Candidates from crystals that contain selenium with a prescribed effective hole mass

Which of 13 crystals that contain selenium has an effective hole mass of 0.40 mₑ within 0.04 mₑ? To answer this, candidates were calculated one after another using MS2 as implemented in VASP. Prior to these calculations, the geometries were optimised with r2SCAN. The table below gives the band gap of each candidate, taken from earlier calculations.

```
candidate           band gap (eV)
Zn6Te4SeS (C222)              1.3
Zn4Te3Se (P-4m2)              1.4
Zn3Te2Se (Imm2)               1.3
Mg5Cd2Se7 (Immm)              0.7
MgCd6Te6Se (Cm)               1.1
Al2BiSe4 (P4/nnc)             2.5
Mg4Te3Se (P-4m2)              2.8
Cd6HgTe6Se (Cm)               0.6
Mg2HgSe2S (Cmc2_1)            2.0
Zn4Te2SeS (P3m1)              0.6
Mg2PbSe2S (Cmc2_1)            2.3
MgPbSeS (P-6m2)               0.9
Zn2SeS (P3m1)                 1.8
```

Previous results for crystals that contain selenium show a general tendency for the effective hole mass to be larger when the band gap is larger, and candidates were chosen with this in mind.

For MgCd6Te6Se, taken first, the result is 0.23 mₑ. The value lies below the target. The next candidate, Zn6Te4SeS, has a larger band gap of 1.3 eV and yields 0.23 mₑ. The result is under the target, so we moved to Zn4Te3Se, a crystal with a larger band gap (1.4 eV). Its value is 0.23 mₑ. This is too low, so a crystal with a larger band gap was chosen next: Zn2SeS, with a band gap of 1.8 eV. It gives 0.42 mₑ. Its value matches the target of 0.40 mₑ within the tolerance, so this is the crystal being looked for.